### Strain along [111] under uniaxial stress required for a target uniaxial stress in TiN (rock salt)

This section determines the strain along [111] under uniaxial stress for which TiN (rock salt) has a uniaxial stress of 8.585 GPa, with a tolerance of 0.900 GPa. The calculations were done with VASP 6.6.1 at the PBEsol level. Only the settings -2, -1, +1 and +2 % can be run.

The first run, at +1 %, gives 4.303 GPa. The current result is too low. Since more stretching needs more tensile stress, the next run uses +2 %, on the side this indicates. It gives 8.640 GPa. This meets the target of 8.585 GPa within the tolerance, and the search stops here.